We determine the biaxial strain in the (0001) plane at which GeO2 (P3_221) has a density of 4.112 g/cm³. The tolerance is 0.010 g/cm³. Calculations use PBE as implemented in VASP. Calculations are available only at -1.2, 0, +1.2 and +2.4 %.

Our first run uses 0 % and returns 4.032 g/cm³. The current result is too low. It is known that stretching a crystal usually lowers its density. This points to -1.2 %, which yields 4.106 g/cm³. This agrees with the target within the tolerance, and the search ends.